**Selecting one of the crystals of space group R3 by minimum direct gap**

I looked among 11 crystals of space group R3 for a minimum direct gap of 4.10 eV, within 0.20 eV. The minimum direct gap was calculated for one candidate after another, with LDA in VASP. All calculations start from structures that I relaxed earlier with PBEsol. The mean atomic mass of each candidate is already known and is listed below.

```
candidate   mean atomic mass (u)
La4Y2O9                     58.5
AlGaIn2O6                   42.2
ScAlIn2O6                   39.8
AlGa2InO6                   37.7
LuAlIn2O6                   52.8
ZrCdAu6Se6                 132.8
MgSc2HfO6                   38.9
ScGaIn2O6                   44.0
Lu2MgHfO6                   64.9
ScGaO3                      32.5
TiRuBi2O6                   66.3
```

For crystals of space group R3, earlier results indicate that a higher mean atomic mass mostly goes with a smaller value of minimum direct gap, and I chose the candidates with this in mind.

1. I started with LuAlIn2O6, which gives 2.69 eV.
2. Since the result is too low, the next candidate has a lower mean atomic mass. I chose ScGaO3 (32.5 u), which gives 4.00 eV.

This crystal is the one I was looking for.